Target: a band gap of 0.99 eV, within 0.06 eV. Candidates: 12 crystals of space group P3m1 that contain phosphorus. Method: PBEsol0 in VASP, one candidate per run. The geometries used here were relaxed with PBE in an earlier step.

The mean atomic mass is already known for every candidate:

| candidate | mean atomic mass (u) |
|---|---|
| Al2Sb4As3P3 | 71.56 |
| Al3GaIn2P6 | 47.18 |
| Ga2AsP | 61.34 |
| Al4In2Sb4AsP | 77.54 |
| AlGaInP3 | 50.74 |
| Al2Ga4As3P3 | 54.21 |
| Al4B2Sb4AsP | 60.21 |
| B2PN | 16.65 |
| Al4Ga2Sb4AsP | 70.03 |
| Al2In4As3P3 | 69.24 |
| In2AsP | 83.88 |
| AlGaBP3 | 33.41 |

In earlier results for crystals of space group P3m1 that contain phosphorus, those with a higher mean atomic mass mostly have a smaller band gap. The choice of candidate follows this trend.

Candidate one is Al2In4As3P3, at 1.76 eV. The value exceeds the target, which points to a higher mean atomic mass. Al4In2Sb4AsP, with 77.54 u, gives 0.75 eV. The last two results, joined by a straight line, place the target at a mean atomic mass of about 75.57 u. Al2Sb4As3P3, at 71.56 u, is nearest and gives 1.00 eV. With this result, the crystal sought is found after three runs.